Which of the crystals of four elements reaches the wanted mean nearest-neighbour distance

Using VASP 6.6.1 with LAK, the workflow calculates the mean nearest-neighbour distance of 8 crystals of four elements one by one until it finds a value of 2.1373 Å, within 0.0300 Å. The following table lists the known mean atomic mass of each candidate.

```json
[
  {"candidate": "ScInBN3 (P3m1)", "mean atomic mass (u)": 35.4},
  {"candidate": "YAgSO (I-4m2)", "mean atomic mass (u)": 61.2},
  {"candidate": "TiNbPb2O6 (P4mm)", "mean atomic mass (u)": 65.1},
  {"candidate": "ZnCdSeS (Pmm2)", "mean atomic mass (u)": 72.2},
  {"candidate": "HfTa2MoC4 (R3m)", "mean atomic mass (u)": 85.5},
  {"candidate": "Sr2LuFeO6 (Fm-3m)", "mean atomic mass (u)": 50.2},
  {"candidate": "Hf2TiSiO8 (I-4m2)", "mean atomic mass (u)": 46.7},
  {"candidate": "NaCNO (R3m)", "mean atomic mass (u)": 16.3}
]
```

Since, among crystals of four elements, the mean nearest-neighbour distance has mostly been larger where the mean atomic mass is higher, the workflow takes this into account when choosing the next candidate.

Beginning with YAgSO, the workflow obtains a mean nearest-neighbour distance of 2.5123 Å.

With the last result too high, ScInBN3 is chosen next for its lower mean atomic mass of 35.4 u. Its calculation gives 2.1176 Å.

Since the result lies within the tolerance around the target of 2.1373 Å, this crystal is the one sought, and the search is complete.